The aim is to find the share of As replaced by P at which the band gap of GaAlAs2 (Cm) reaches 1.588 eV, within 0.020 eV. This is determined by calculations with PBE in ABINIT. The atomic positions and cell parameters were fixed at the result of a preceding relaxation with PBEsol. Runs can be carried out at 0, 33.3, 66.7, 83.3 and 100 % only.

The first run, at 0 %, gives 1.092 eV. With the first run placed at the limit of the range and its value below the target, the choice of direction is fixed. The workflow proceeds to 33.3 %, for which the result is 1.303 eV.

The straight line through the two latest results crosses the target at about 78 %. Accordingly, the next run is made at 83.3 %, the closest available setting. It gives 1.451 eV. The direction of the last step was correct, though the target was not yet reached. A run at 100 %, further along, yields 1.584 eV. This is sufficiently close to 1.588 eV, and the search concludes at this point.